The aim is a bulk modulus of 117.87 GPa for MgBi2O6 (P4_2/mnm), within 2.00 GPa, and the share of Bi replaced by Sb needed for it is determined by calculation (SevenNet-l3i5, SevenNet). Runs are possible at 0, 25, 50, 75 and 100 % and at no other settings.

A first run was made at 75 %, giving 143.55 GPa. This value is too high, and from a single run the direction of the correction cannot be told, so a second run was made at 50 %. It gave 132.83 GPa. A linear estimate from the last two runs places the target near 15 %. The closest available setting is 25 %, where 121.01 GPa was obtained. The next run was made further along, at 0 %, because the last step had not gone far enough. It gave 112.77 GPa. With 25 %, the closest result of 121.01 GPa is obtained, but it is not within the tolerance. The target of 117.87 GPa is enclosed by the results for the neighbouring settings 0 % and 25 %. If a straight line is drawn between these two results, the target is reached at about 15 %.